This page tracks a search for the share of W replaced by In that brings the density of W (bcc) to 16.3 g/cm³ within 0.6 g/cm³, with each run done in GPAW at the PW91 level. The settings open to us are 0, 25, 50, 75 and 100 %, and no runs are possible in between.

At 0 %, the first calculation yields 18.9 g/cm³.

The first run used the setting at the very end of the range, and its result came out too high. That leaves only the settings on one side of it, so the next run used 25 %, which gave 16.2 g/cm³.

This lies within the tolerance of the target, so the search ends here, after two runs.

Between the runs, the value of 16.3 g/cm³ would be hit exactly at around 24.1 %.